The question is which of 10 crystals that contain gallium has a formation energy of −0.75 eV/atom, within 0.03 eV/atom. I calculated the formation energy one candidate at a time with LDA in CP2K 2026.2. From earlier calculations I already had the mean nearest-neighbour distance of each candidate:

| candidate | structure | mean nearest-neighbour distance (Å) |
|---|---|---|
| MgScGaO4 | R3m | 1.960 |
| GaSbTe2Se | R3m | 2.825 |
| Al2Ga5InAs8 | Cm | 2.440 |
| GaInSbAs | P3m1 | 2.534 |
| Ga2SbAs | P3m1 | 2.489 |
| NaGaSi | P4/nmm | 2.723 |
| Ga4InSbAs4 | R3m | 2.470 |
| Ga6AsP2N3 | P3m1 | 2.074 |
| Al2GaAsN4 | P-42m | 1.928 |
| Rb2GaInSe4 | I-42m | 2.689 |

I chose the next candidate using a trend from earlier results: for crystals that contain gallium, a larger mean nearest-neighbour distance mostly means a higher formation energy.

For Ga6AsP2N3, my first candidate, the formation energy is −0.31 eV/atom.

With the value too high, the next candidate is Al2GaAsN4, with a smaller mean nearest-neighbour distance (1.928 Å). It yields −0.74 eV/atom.

This crystal is the one I was searching for.